Using PBE+D3(BJ) in VASP, runs on W2Mo2Se5S3 (P3m1) are made at several values of biaxial strain in the (0001) plane until the mean nearest-neighbour distance comes to 2.452 Å, within 0.001 Å. No settings other than -3, -2, -1 and 0 % could be computed in this series.

The initial run at 0 % returned 2.470 Å. Since the value so far is too high and stretching a crystal usually moves its atoms apart, the search continued with -1 %. This run gave 2.463 Å.

A linear estimate from the last two results places the target near -2.6 %. The run at -3 %, the closest setting available, gave 2.452 Å. The target is thus met within the tolerance, and the search concludes.